# Finding a target density among crystals of three elements

The task is to find a crystal with a density of 5.5 g/cm³, within 0.1 g/cm³. There are 9 crystals of three elements to choose from. We calculate them one by one with r2SCAN+rVV10 in the unnamed plane-wave code. For each candidate we already know the mean atomic mass:

```
candidate         mean atomic mass (u)
MgZn3O4 (P-4m2)                     36
Ga2GeTe4 (R-3m)                    103
GaInAs2 (P-4m2)                     84
ZnGeSe2 (P4mm)                      74
Pd4Pt2Si3 (Amm2)                   100
HgPbSe2 (P3m1)                     141
Ti2BC (P2_1/m)                      30
AlIn2N3 (P3m1)                      50
YGa2N3 (P-3m1)                      45
```

For crystals of three elements, earlier results link mean atomic mass and density. Where the mean atomic mass is higher, the density is mostly higher too. This helps us pick candidates.

We begin with ZnGeSe2 and obtain 5.2 g/cm³. This lies below the target. So we move to a higher mean atomic mass. GaInAs2 has 84 u and gives 5.5 g/cm³. This is the crystal we want. It took two runs to find it.